Finding the biaxial strain in the (10-10) plane that gives Ta4MoC5 (R-3m) the wanted in-plane stress

The question here is what biaxial strain in the (10-10) plane brings the in-plane stress of Ta4MoC5 (R-3m) to -1.7 GPa, to within 0.4 GPa. Calculations with CHGNet 0.3.0 in the chgnet package answer it. The runs are limited to the following settings: -1.5, -0.75, +0.75 and +1.5 %.

Starting at +1.5 % gives 3.3 GPa.

More stretching needs more tensile stress. Given that the value is too high, +0.75 % is the sensible next setting, and it gives 1.7 GPa.

The last two runs, joined by a straight line, hit the target at roughly -0.84 %. -0.75 % is the nearest setting I can use, and it gives -1.8 GPa.

That is within the tolerance, so the search stops here.